The task is to pick from 10 crystals of space group Cm the one whose band gap is 1.0 eV, to within 0.1 eV. Each candidate in turn is calculated with SCAN, using VASP.

From earlier calculations, the candidates have these volumes per atom:

```
candidate   volume per atom (Å³)
In2AsP                      26.9
VBiSe4                      25.3
ScAl3N4                     11.3
Ga5InAs3P3                  22.3
Al2InN3                     11.9
Ga2InN3                     12.7
Al3Ga2InN6                  11.5
GaIn5As5N                   24.8
ScAlIn2O6                   11.8
YSc3AlN5                    11.6
```

Among crystals of space group Cm, those with a larger volume per atom mostly have a smaller band gap, according to earlier results. The search follows this. ScAl3N4 is tried first. Its band gap is 4.3 eV. The value is too high. Next comes In2AsP, whose volume per atom is larger, at 26.9 Å³. It gives 0.4 eV. A straight line through the last two results puts the target at a volume per atom of about 24.5 Å³. The closest remaining candidate is GaIn5As5N, at 24.8 Å³. It gives 0.0 eV. GaIn5As5N breaks the rule, since its result moved away from the target. The volume per atom alone does not decide. We continue. Since the value is too low, the next candidate has a smaller volume per atom. That is Ga5InAs3P3, with 22.3 Å³. Its result is 1.0 eV. This crystal fits. No further candidate is needed.